From a set of 13 crystals of three elements, a crystal with a basal-plane lattice thermal conductivity at 300 K of 17.6 W/(m K), within 1.0 W/(m K), is to be found. For this, PBEsol calculations in VASP 6.6.1 are carried out on one candidate after another.

The following table gives, for each candidate, the Debye temperature taken from earlier calculations.

```
candidate	structure	elastic Debye temperature (K)
Zr3HfO8	I-42m	484
Zr2N2O	I4/mmm	389
TiSnC2	P-4m2	427
RbLaS2	R-3m	256
Li2ZrN2	P-3m1	791
TlBiTe2	R-3m	163
Al2InSb3	P3m1	246
LiAlO2	P4_12_12	662
Sr2CaO3	P-3m1	489
In2CdSe4	I-4	182
MgCd2Te3	I-4m2	165
MgZn2O3	P-3m1	580
LiBeP	P4/nmm	666
```

For crystals of three elements, the basal-plane lattice thermal conductivity at 300 K is mostly higher where the Debye temperature is higher, according to earlier results. This relation informs the selection.

1. For Sr2CaO3, the first candidate, the result is 7.0 W/(m K).
2. To bring the result up, a candidate with a higher Debye temperature is needed. The next calculation is for LiAlO2, with a Debye temperature of 662 K, and gives 15.8 W/(m K).
3. The straight line defined by the two most recent results reaches the target at a Debye temperature near 697 K. Accordingly, LiBeP is calculated next, its Debye temperature of 666 K being the closest among those left. The result is 12.3 W/(m K).
4. Against the expected tendency, LiBeP takes the result further from the target. The Debye temperature evidently does not determine the outcome alone, and the search goes on. Because the result lies below the target, the choice falls on a crystal with a higher Debye temperature, namely Li2ZrN2 (791 K). The calculated value is 17.2 W/(m K).

The crystal thus meets the target of 17.6 W/(m K), and the search concludes.